Using PBEsol in GPAW, we determined the pressure required for the lattice parameter a of Sr2TiO4 (I4/mmm) to equal 3.8601 Å within 0.0030 Å. Runs are available at 0, 2, 4 and 8 GPa and at no other settings.

The first run was performed at 0 GPa and gave 3.8790 Å. The value obtained so far was too high. Since pressure usually shortens the lattice parameters, the next run used 4 GPa, which gave 3.8441 Å. A straight line through the last two points reaches the target at about 2.2 GPa. The nearest available setting is 2 GPa, which gave 3.8610 Å. This meets the target: at 2 GPa, the value is 3.8610 Å, reached after three runs.